Among 8 crystals that contain germanium, which one reaches a minimum direct gap of 1.39 eV within 0.08 eV? The minimum direct gap is calculated for a single candidate at a time, using SCAN in GPAW. The geometries were not relaxed in this step, but earlier with PBE. For every candidate we already know the mean atomic mass, given in the following table.

| candidate | mean atomic mass (u) |
|---|---|
| HfGeO4 (Cmmm) | 52.5 |
| K4Na4SiGe3As8 (C2) | 54.7 |
| Li2GeS3 (Cc) | 30.4 |
| TiGe2O6 (C222) | 32.1 |
| Si6GeC5 (P31m) | 25.1 |
| Zr3GeO8 (Amm2) | 39.5 |
| Si7Ge5 (P3m1) | 46.6 |
| GeSnO4 (Cmmm) | 42.6 |

Earlier results for crystals that contain germanium show that those with a higher mean atomic mass mostly have a smaller minimum direct gap, and we use this to guide the choice.

For the first candidate, Zr3GeO8, the calculation gives 2.99 eV. That is too high, so next comes a crystal with a higher mean atomic mass: K4Na4SiGe3As8, whose mean atomic mass is 54.7 u. It gives 0.99 eV. Going by a linear estimate through the last two results, the target lies at a mean atomic mass near 51.7 u. Among the remaining crystals, HfGeO4 (Cmmm) is closest with 52.5 u, and it gives 1.95 eV. After three runs, the search stops without finding the crystal. The rule behind the search places its mean atomic mass between 52.5 u and 54.7 u, and no candidate left untried has a value there. The nearest we came was K4Na4SiGe3As8, with 0.99 eV.